Task: find the pressure at which LiMg (CsCl type) has a mean nearest-neighbour distance of 2.9564 Å (tolerance 0.0100 Å). Calculations are run with r2SCAN in GPAW. The available settings are limited to 0, 1.5, 3 and 6 GPa.

The search begins at 6 GPa, which gives 2.8135 Å. Result so far: too low. It is known that pressure usually brings the atoms closer together. Accordingly, 3 GPa was run next and gave 2.8828 Å.

A straight line through the last two runs reaches the target at about -0.2 GPa. The nearest available setting, 0 GPa, gives 2.9772 Å. Bracketed by 0 GPa and 3 GPa, the target is next sought at 1.5 GPa: 2.9260 Å. The search ends without a match. 0 GPa and 1.5 GPa are adjacent settings whose results bracket the target of 2.9564 Å, yet both fall outside the tolerance. 0 GPa comes closest, at 2.9772 Å. Linear interpolation between them gives about 0.6 GPa for the target.